We search 12 crystals of space group I4/mmm for a maximum lasting d-shell moment of 0.173 μB within 0.030 μB, running PBEsol+DMFT in w2dynamics for one candidate after another. The geometries used here were relaxed with r2SCAN in a separate step. DMFT describes the paramagnet at 600 K. Previous calculations provide the maximum instantaneous d-shell moment of every candidate, as listed below.

| candidate | max. instantaneous moment of a d shell (μB) |
|---|---|
| Cr4Al3 | 2.15 |
| ZrTiGe | 1.63 |
| BaRh2As2 | 1.21 |
| MoSi2 | 1.66 |
| VMo2 | 1.81 |
| Sr3V2O7 | 1.57 |
| InNi2Cu | 0.96 |
| Ta2Ru | 1.52 |
| InCuPd2 | 0.66 |
| NbGe2 | 1.73 |
| FeCo4Ni4 | 2.60 |
| V2Ga | 1.90 |

For crystals of space group I4/mmm, earlier results link a larger maximum instantaneous d-shell moment to a larger maximum lasting d-shell moment in most cases. This trend guides which candidate is tried next. The search begins with InNi2Cu, whose maximum lasting d-shell moment is 0.053 μB. That is too low, so a crystal with a larger maximum instantaneous d-shell moment comes next: BaRh2As2, with a maximum instantaneous d-shell moment of 1.21 μB. It gives 0.081 μB. A linear estimate from the last two results points to a maximum instantaneous d-shell moment near 2.03 μB. The closest remaining candidate is Cr4Al3, at 2.15 μB, with a result of 0.657 μB. Joining the last two results by a straight line gives a maximum instantaneous d-shell moment of about 1.36 μB. Ta2Ru, with 1.52 μB, is nearest among those left and yields 0.158 μB. The search therefore ends here, with this crystal as the one sought.